**Reaching a target band gap for TiAsCl (P3m1) by varying the biaxial strain in the (0001) plane**

We look for the biaxial strain in the (0001) plane that brings the band gap of TiAsCl (P3m1) to 0.61 eV, with a tolerance of 0.01 eV. The calculations use PBE+D3(BJ) as implemented in GPAW. The calculations are limited to a fixed set of settings, namely -1, -0.5, 0, +0.5 and +1 %.

We start at 0 %, which gives 0.51 eV. This is too low, and a single run does not show which way to go, so a second run follows at -0.5 %. It gives 0.45 eV. A linear estimate from the last two results puts the target near +0.83 %. We therefore run at +1 %, the closest available setting, and obtain 0.63 eV. The target lies between the results at 0 % and +1 %, so we try +0.5 %, which lies between them. It gives 0.58 eV. The target of 0.61 eV falls in the gap between two neighbouring settings, +0.5 % and +1 %. Since neither result is within the tolerance, there is no setting to report. The best available is +1 %, which gives 0.63 eV, and a linear estimate between the two places the target at about +0.80 %.